The question is which of 12 crystals of space group P1 has an effective electron mass of 1.145 mₑ, within 0.040 mₑ. I calculated candidates one at a time using PBE in GPAW. Structure relaxation was done earlier with PBEsol, and I kept those structures here. For each candidate, the band gap from earlier calculations is as follows.

```
candidate      band gap (eV)
AlGaIn2Te6               0.6
GeCO4                    4.3
HfSiSnO6                 3.3
Si2AsP3O14               3.9
AlGaIn2Se6               0.8
AlGaIn2S6                1.5
AlGa2In2As5              0.5
BaSrCd2As4O14            2.7
Ga6Sb2AsP3               0.6
Rb2Au2IBr5               0.3
Y2TaNbO8                 2.8
Si2As3PO14               2.8
```

For crystals of space group P1, earlier results point to a pattern: a larger band gap usually comes with a larger effective electron mass. That is what I went by here.

I started with AlGaIn2S6, which gives 0.255 mₑ. That is too low, so next is a crystal with a larger band gap: GeCO4, with 4.3 eV. It gives 1.159 mₑ. This crystal is the match, and the search is finished after two runs.